Zn5Te2S3 (C2): finding the right strain along [010] under uniaxial stress for a target minimum direct gap

Here's the question. At what strain along [010] under uniaxial stress does the minimum direct gap of Zn5Te2S3 (C2) reach 1.397 eV, within 0.004 eV? We answer it with PBEsol calculations in GPAW 26.7.0. Runs are possible at 0, +1, +2 and +3 %. That's the full list.

We start at 0 %. That gives 1.478 eV. The first run used the extreme setting. Its value came out too high. That leaves one direction. We try +1 % and get 1.453 eV.

A linear estimate from the last two runs says about +3.2 %. Closest available is +3 %. It gives 1.395 eV. That is within the tolerance. We stop here.